Calculations with PET-OMAD-S in UPET, carried out for one candidate at a time, are used to find which of 9 crystals of space group Pmmm that contain silicon has a transverse speed of sound of 2.78 km/s within 0.03 km/s.

The volume per atom of every candidate is known from earlier calculations and is given in the following table.

\begin{tabular}{lr}
\hline
candidate & volume per atom (Å³) \\
\hline
ZrNbSi2 & 16.452 \\
Hf2SiGe & 17.741 \\
Hf2TaNbSi4 & 16.313 \\
ZrTiSiGe & 16.491 \\
HfWSiC & 14.059 \\
ZrTi2VSi4 & 14.586 \\
Ti2Nb2PdSi3 & 14.778 \\
ZrWSi2 & 15.765 \\
ZrTi7Si8 & 14.535 \\
\hline
\end{tabular}

In earlier work on crystals of space group Pmmm that contain silicon, crystals with a larger volume per atom were mostly found to have a lower transverse speed of sound. The search uses this tendency to select candidates. Calculated first, ZrTiSiGe has a transverse speed of sound of 2.45 km/s. As the result falls short of the target, the next candidate has a smaller volume per atom. This is ZrWSi2, at 15.765 Å³, which gives 2.79 km/s. This crystal is therefore the one sought, and the search ends.